Selection by ionisation energy within a set of single layers that contain sulfur

We sought to identify which of 8 single layers that contain sulfur has an ionisation energy of 5.3 eV, to within 0.1 eV, by calculating the ionisation energy of one candidate at a time with PBE in ABINIT 10.8.3.

For reference, the previously calculated band gap of each candidate is given in the table.

| candidate | band gap (eV) |
|---|---|
| CdS | 0.862 |
| GeS | 1.322 |
| SiSn2S6 | 1.210 |
| ZrSnS4 | 0.268 |
| SnS | 1.323 |
| PbS | 1.655 |
| HfSnS4 | 0.324 |
| TiSn2S6 | 0.466 |

In previous work on single layers that contain sulfur, crystals with a larger band gap were found for the most part to have a lower ionisation energy. This observation informed the order in which candidates were examined. The first candidate, SnS, gave an ionisation energy of 4.5 eV. Since the value was too low, CdS was calculated next, its band gap of 0.862 eV being smaller. The result was 5.3 eV. This crystal thus satisfies the target of 5.3 eV and concludes the search.